Choosing the thickness of a hydrogen-capped film with (110) faces that gives SiGe (zinc blende) a target band gap

At which thickness of a hydrogen-capped film with (110) faces does SiGe (zinc blende) reach a band gap of 0.77 eV, within 0.04 eV? This is answered with PBEsol calculations in VASP. Only the settings 3.9, 7.8, 11.7 and 15.7 Å are available for calculation.

The search starts at 3.9 Å, which gives 2.09 eV. At the starting setting, which lies at one end of the range, the value came out too high. All remaining candidates lie on one side of this setting. Of these, 11.7 Å was run next. Its result is 0.88 eV. The direction was right, but the step was short. At 15.7 Å, further on, the result is 0.77 eV. The target is met within the tolerance. The search ends with this run.